The goal is a bulk modulus of 210.22 GPa, within 8.00 GPa. The candidates are 14 crystals of three elements. We compute them one by one using PET-MAD-S 1.6 in UPET 0.3.1.

The table below lists the mean nearest-neighbour distance for each candidate. These values come from earlier calculations.

\begin{tabular}{lrr}
\hline
candidate & structure & mean nearest-neighbour distance (Å) \\
\hline
SrZnSi3 & I4mm & 2.6462 \\
Nb6BiSb & Pm-3 & 2.7082 \\
Ti6CN5 & P-3m1 & 2.1207 \\
GaInAs2 & P-4m2 & 2.5196 \\
Al3SbAs2 & I-4m2 & 2.5109 \\
CaBeS4 & P2\_1/c & 2.2591 \\
NbVC & I-4m2 & 2.0358 \\
Nb2MoN3 & Cmcm & 2.1880 \\
Zn5Te2Se3 & Imm2 & 2.4899 \\
GaWB & Cmcm & 2.1677 \\
Zr3GeO8 & Pmmm & 2.0191 \\
Ge3Sn2C & Imm2 & 2.2329 \\
NaAuS2 & I4\_1/amd & 2.4623 \\
Al2SbP & P4/mmm & 2.7160 \\
\hline
\end{tabular}

For crystals of three elements, a larger mean nearest-neighbour distance mostly goes with a lower bulk modulus. That is what earlier results show. So it guides which candidate we pick.

The search begins with NbVC. Its bulk modulus is 185.40 GPa. The value is below the target. Next comes a crystal with a smaller mean nearest-neighbour distance: Zr3GeO8, at 2.0191 Å. Its result is 213.81 GPa. That result falls inside the tolerance. The search ends here with this crystal, after two runs.